Using HSE06@PBE in GPAW, the band gap was computed candidate by candidate to find, among 9 crystals that contain indium, one at 1.795 eV within 0.080 eV. Structural relaxation had been performed beforehand with PBEsol. The previously known mean atomic mass of the candidates is tabulated below.

| candidate | mean atomic mass (u) |
|---|---|
| InB3P4 (I-42m) | 33.9 |
| Al3InO6 (R32) | 29.2 |
| AlIn3As2P2 (Fmm2) | 72.9 |
| AlGa2In3N6 (Cm) | 49.6 |
| Li3InH8N4 (I-4) | 12.5 |
| YAl2Ga2InN6 (P1) | 40.1 |
| Al3InN4 (Pm) | 31.5 |
| AlInBN3 (P3m1) | 32.4 |
| YAl2InN4 (Pmmm) | 39.2 |

The selection relied on a trend observed earlier for crystals that contain indium: where the mean atomic mass was higher, the band gap was mostly smaller.

1. First, 1.331 eV was obtained for AlIn3As2P2.
2. As the result was too low, YAl2Ga2InN6 followed, with a lower mean atomic mass of 40.1 u. It gave 3.146 eV.
3. Since the value exceeded the target, the next candidate was chosen with a higher mean atomic mass. The calculation for AlGa2In3N6 (49.6 u) yielded 1.748 eV.

The search among crystals ended here, as this candidate matched the target within the tolerance.